## Exercise: the shear strain between [100] and [001] that gives TiRh (P4/mmm) a chosen mean nearest-neighbour distance

Problem: for TiRh (P4/mmm), which shear strain between [100] and [001] brings the mean nearest-neighbour distance to 2.6904 Å within 0.0020 Å? Each trial is a MACE-MPA-0 calculation in MACE. Runs are possible only at 0, +1.5, +3 and +4.5 %.

Start at 0 %: the result is 2.7041 Å. An end setting was used first and its value is too high. Only one side is left to search, and +3 % comes next, with 2.6761 Å.

The last two runs, joined by a straight line, meet the target at about +1.5 %. At +1.5 %, the nearest setting, the result is 2.6901 Å. This is within the tolerance, and the search stops here, after three runs.